Pressure needed for a chosen lattice parameter c in CaMg2Sb2 (P-3m1)

Goal: find the pressure that gives CaMg2Sb2 (P-3m1) a lattice parameter c of 7.4514 Å, to within 0.0200 Å. Each run is a PBEsol calculation in VASP. Calculations exist for 0, 2, 4, 6 and 8 GPa and for no other settings.

We start at 8 GPa. The result is 7.0291 Å.

So far the result is too low. We know that pressure usually shortens the lattice parameters. This points to 4 GPa, which gives 7.2143 Å.

A straight line through the last two runs reaches the target near −1.1 GPa. The closest available setting is 0 GPa, which gives 7.4604 Å.

The value is close enough. The search ends after three runs.